Finding the pressure that gives ZrHfCu2 (Pmma) the right lattice parameter c

To settle which pressure yields a lattice parameter c of 10.1657 Å for ZrHfCu2 (Pmma), within 0.0100 Å, a series of PBE calculations was run in VASP. Because runs can only be performed at 0, 4, 8 and 16 GPa, the question comes down to choosing among these settings.

Starting at 0 GPa, the calculation returns 10.4300 Å. So far the result is too high. Physics offers a guide here: pressure usually shortens the lattice parameters. Following that hint, the next run uses 4 GPa and yields 10.3520 Å. A linear estimate from the last two runs points to roughly 13.6 GPa, so the next run uses the nearest available setting, 16 GPa, and yields 10.1657 Å. That is within the tolerance, so the search ends there, after three runs.